There are 11 films that contain indium to choose from, and the goal is a work function of 4.09 eV within 0.04 eV. Candidates are calculated in turn with PBE in VASP 6.6.1. The mean nearest-neighbour distance of each candidate is already known from earlier calculations:

```
candidate       crystal structure                     film  mean nearest-neighbour distance (Å)
Al5In(010)                   C2/m                    4.5 Å                               2.9462
InAg2(11-20)                 R-3m                    7.8 Å                               2.8653
YSc2In2N5(100)               C2/m                    4.7 Å                               2.1561
InCd3(10-10)                 R-3m                    5.8 Å                               2.9181
Al3In2(0001)                    –  12 Å, In at the surface                               2.8403
SrIn2P2(11-20)           P6_3/mmc                    6.2 Å                               2.6293
In3NiAg(11-20)               P3m1                    9.3 Å                               2.7046
InAs(010)               rock salt                    6.1 Å                               2.8212
ZrInCuBi(100)              P4/nmm                    4.2 Å                               2.7571
YIn2N3(001)                  Immm                    5.0 Å                               2.3451
Al2In3P5(001)                   –  14 Å, Al at the surface                               2.5865
```

In earlier results for films that contain indium, the mean nearest-neighbour distance and the work function mostly move in opposite directions. A larger mean nearest-neighbour distance therefore points to a smaller work function, and that guides the choice.

The first candidate is YIn2N3(001), with a work function of 4.89 eV.

Too high. The next candidate is ZrInCuBi(100), whose mean nearest-neighbour distance is larger at 2.7571 Å, and it gives 4.36 eV.

The result is above the target, so I moved to a crystal with a larger mean nearest-neighbour distance, namely InCd3(10-10) at 2.9181 Å. It gives 3.94 eV.

A linear estimate from the last two points places the target near a mean nearest-neighbour distance of 2.8606 Å. The nearest candidate left is InAg2(11-20) (2.8653 Å), which gives 4.07 eV.

The value is acceptably close to 4.09 eV, which makes this crystal the answer.